Screening films with (110) faces by net spin moment per atom

Among 8 films with (110) faces, find one with a net spin moment per atom of 2.1 μB to within 0.1 μB. Each candidate needs its own vdW-DF-cx calculation in SIESTA. Earlier calculations give the density of states near the Fermi level of each candidate. They are listed below.

| candidate | crystal structure | film | DOS within 0.2 eV of the Fermi level (states/eV per atom) |
|---|---|---|---|
| MnFePt2(110) | – | 8 Å, Mn at the surface | 0.85 |
| FeCoPt2(110) | – | 8 Å, Co at the surface | 1.16 |
| V2MnCo(110) | P4/mmm | 4.0 Å | 0.95 |
| FeNiPt2(110) | – | 8 Å, Ni at the surface | 0.86 |
| NiPt(110) | P4/mmm | 17.1 Å | 1.63 |
| Co3Ni(110) | P4/mmm | 5.2 Å | 1.50 |
| MnNi(110) | CsCl type | 6.2 Å | 0.80 |
| FePt(110) | – | 8 Å, Fe at the surface | 1.12 |

Earlier results for films with (110) faces show a pattern. Those with a higher density of states near the Fermi level mostly have a smaller net spin moment per atom. This guides our choice.

1. Start with NiPt(110). The calculated net spin moment per atom is 0.5 μB.
2. A lower density of states near the Fermi level should bring the value up. So we try V2MnCo(110), at 0.95 states/eV per atom. The result is 0.0 μB.
3. This goes the wrong way. V2MnCo(110) breaks the rule of thumb, which shows that the density of states near the Fermi level alone does not decide. The search continues. A lower density of states near the Fermi level should bring the value up. So we try MnNi(110), at 0.80 states/eV per atom. The result is 2.1 μB.

That matches 2.1 μB. The search ends after three runs.